Goal: find, among 16 crystals of space group Pmm2, a crystal whose formation energy is within 0.100 eV/atom of −1.807 eV/atom. The formation energy of each candidate is calculated separately with PBE in SIESTA 5.4.2. Values of mean nearest-neighbour distance from earlier calculations are available for all candidates and are shown in the following table.

```
candidate  mean nearest-neighbour distance (Å)
CsYSO                                   2.4983
Ti2TaVSi4                               2.5735
AgIrWMo                                 2.7761
NbCrN2                                  2.1240
MnNi2Pt                                 2.5610
NaZn2TlF6                               2.1827
HfSnPb2O6                               2.1665
W2SiC                                   2.2964
Nb2V3Mo3                                2.6574
LaZrHf2                                 3.1397
Hg4Te3S                                 2.7081
Ta2SiC                                  2.3622
Nb2CuBiO6                               2.0664
Nb3Zn                                   2.6906
InBAsP                                  2.2396
WMoN2                                   2.1805
```

Within crystals of space group Pmm2, earlier results link a larger mean nearest-neighbour distance to a higher formation energy in most cases. Candidates are chosen with this in mind.

First, Nb2V3Mo3 is calculated. Its formation energy is −0.052 eV/atom. Above target, so the search moves to Nb2CuBiO6, with a smaller mean nearest-neighbour distance (2.0664 Å), and obtains −1.753 eV/atom. This crystal fits the requirement within the tolerance, which completes the search after two runs.